A density of 5.849 g/cm³, within 0.030 g/cm³, is targeted for ZrH (P4_2/mmc) by varying the pressure. All runs were made in VASP 6.6.1 with r2SCAN. Only a fixed set of settings can be used for the runs, namely 0, 3, 6 and 12 GPa.

The first run, at 12 GPa, gives 6.378 g/cm³. The value so far is too high. Since pressure raises the density, the next run uses 6 GPa, which gives 6.127 g/cm³. The linear estimate based on the last two points is about -0.6 GPa. Since 0 GPa is the nearest setting that can be used, it was run next and yields 5.847 g/cm³. That lies within the tolerance, and no further runs were needed.